For Pd (fcc), the share of Pd replaced by Au is changed until the density comes to 19.28 g/cm³, within 0.40 g/cm³. Method: PET-OMAD-S. Program: UPET 0.3.1. Runs are available only at 0, 25, 50, 75 and 100 %.

First run: 75 %, giving 17.80 g/cm³. The result is too low. One point does not give a direction. So the next run is at 100 %, giving 19.31 g/cm³. This is within the tolerance. The search ends.